For Na6BiSb (P-6m2), the strain along [0001] under uniaxial stress is varied until the minimum direct gap is 0.56 eV within 0.01 eV. Each run is an r2SCAN calculation in GPAW. The crystal structures had been relaxed with PBEsol before these calculations. Possible settings: -1, 0, +1 and +2 % only.

Run one is at -1 % and gives 0.64 eV. Result too high at the extreme setting used first. Only one side is left to try, starting with 0 %: 0.60 eV. Following a straight line through the last two runs, about +1.0 % should hit the target. At +1 %, the nearest setting available, the result is 0.56 eV. Close enough to 0.56 eV, and the search stops here.